A search among sheets that contain zirconium for a chosen ionisation energy

Which of 9 sheets that contain zirconium has an ionisation energy of 6.577 eV, within 0.040 eV? The ionisation energy is calculated for one candidate at a time, with r2SCAN+rVV10 in VASP. Each crystal structure was first relaxed with r2SCAN+D3(BJ), then used in these calculations. Each candidate has a known band gap. These values come from earlier calculations and are listed below.

| candidate | form | band gap (eV) |
|---|---|---|
| ZrSnS4 | 2 layers | 0.56 |
| ZrMo2O8 | single layer | 3.71 |
| ZrHfS4 | single layer | 1.54 |
| Zr2HfSnS8 | single layer | 1.29 |
| ZrHfSe3S | single layer | 0.86 |
| Zr2TiSe6 | 2 layers | 0.31 |
| ZrHf2Se6 | 2 layers | 0.81 |
| ZrHf3Se8 | single layer | 0.90 |
| ZrHf2TiS8 | 2 layers | 0.92 |

A rule from earlier results applies to sheets that contain zirconium. Those with a larger band gap mostly have a higher ionisation energy. So the band gap guides the choice. The first candidate is Zr2HfSnS8. Its ionisation energy comes out at 6.867 eV. The value is above the target. Next is ZrHf3Se8, with a smaller band gap of 0.90 eV. It gives 5.925 eV. Draw a straight line through the last two results. It reaches the target near a band gap of 1.17 eV. The closest remaining candidate is ZrHf2TiS8 (0.92 eV), which gives 6.570 eV. The result matches 6.577 eV within the tolerance. The search among the crystals stops here.